Screening single layers by ionisation energy

Looking for an ionisation energy of 6.882 eV within 0.100 eV among 8 single layers, calculating one candidate at a time with HSE06+D3(BJ) in VASP. The structures used here were relaxed with PBE first.

From earlier calculations we already know the band gap for every candidate. Here they are:

| candidate | band gap (eV) |
|---|---|
| CdGeCl6 | 3.9 |
| InI3 | 2.8 |
| GaI3 | 2.3 |
| Ga2TeSe | 2.2 |
| CdSiCl6 | 5.2 |
| GeSnSe4 | 0.9 |
| AlI3 | 3.3 |
| GaGeTe | 1.4 |

The choice is guided by earlier results for single layers, where a larger band gap mostly came with a higher ionisation energy. We started with GeSnSe4. Its ionisation energy comes out at 6.346 eV. Below target. Next is GaGeTe, with a larger band gap (1.4 eV). Result: 5.355 eV. The result for GaGeTe goes against the guide, so there is more at play than band gap. We keep going. Since the value is below the target, the search moves to a crystal with a larger band gap, namely AlI3 (3.3 eV), which gives 6.901 eV. This is the crystal we were looking for, found after three runs.